Screening films with (001) faces that contain oxygen for a chosen electron affinity

The aim was to find, among 11 films with (001) faces that contain oxygen, one whose electron affinity is 1.4 eV to within 0.2 eV. I used LDA in GPAW and calculated one candidate at a time. I had relaxed the crystal structures with r2SCAN before these calculations. I start from the band gaps obtained in earlier calculations, which the table below gives for each candidate.

\begin{tabular}{lrrr}
\hline
candidate & crystal structure & film & band gap (eV) \\
\hline
SnO2(001) & Fd-3m & 4.5 Å & 1.34 \\
BaWO4(001) & I4\_1/a & 12.5 Å & 4.31 \\
Ta2O5(001) & C2/c & 8.0 Å & 2.87 \\
SiGeO4(001) & P-42\_1m & 16.7 Å & 1.01 \\
Li2SO4(001) & P2\_1/c & 7.9 Å & 5.78 \\
HfSnO4(001) & P2\_1/c & 5.3 Å & 2.33 \\
SiO2(001) & rutile & 6.7 Å & 2.49 \\
BaO(001) & rock salt & 11.0 Å & 2.13 \\
TiO2(001) & Pbcn & 7.3 Å & 2.10 \\
MgHf2O5(001) & Cmcm & 10.4 Å & 3.58 \\
ZrGeO4(001) & I4\_1/a & 7.9 Å & 3.69 \\
\hline
\end{tabular}

I relied on a trend seen in earlier results for films with (001) faces that contain oxygen: where the band gap is larger, the electron affinity mostly falls.

The first candidate is HfSnO4(001), and its electron affinity comes out as 4.8 eV. Since the result is too high, the next candidate has a larger band gap. I chose Li2SO4(001) (5.78 eV), which gives 1.4 eV. This crystal is the one I was looking for.